Searching crystals of space group P4/nmm for a specified maximum zone-centre phonon frequency without LO shift

This search looks for a crystal with a maximum zone-centre phonon frequency without LO shift of 457 cm⁻¹, within 30 cm⁻¹, among 8 crystals of space group P4/nmm. Each candidate is calculated separately with SevenNet-0 as implemented in SevenNet 0.13.0.

For each candidate, the bulk modulus from earlier calculations is given in the following table.

| candidate | bulk modulus (GPa) |
|---|---|
| ThSbS | 87.17 |
| ThSbSe | 72.18 |
| PrAl2Ag2 | 71.92 |
| NbWC | 272.98 |
| ThSbTe | 63.93 |
| WO3 | 191.23 |
| CoNiPt | 252.07 |
| ZrCoBC | 227.99 |

The selection relies on a trend seen in earlier results for crystals of space group P4/nmm: a higher bulk modulus mostly accompanies a higher maximum zone-centre phonon frequency without LO shift. Starting with WO3, the calculated maximum zone-centre phonon frequency without LO shift is 955 cm⁻¹. As the result lies above the target, ThSbTe is chosen next for its lower bulk modulus of 63.93 GPa. It yields 122 cm⁻¹. With the value too low, the next choice is ThSbS, whose bulk modulus of 87.17 GPa is higher. The calculation gives 252 cm⁻¹. The bulk modulus of the wanted crystal is expected to lie between 87.17 GPa and 191.23 GPa, according to the results to date and the rule that guided the search. No untried candidate falls within these bounds, so the search ends here. The closest value, 252 cm⁻¹, was obtained for ThSbS.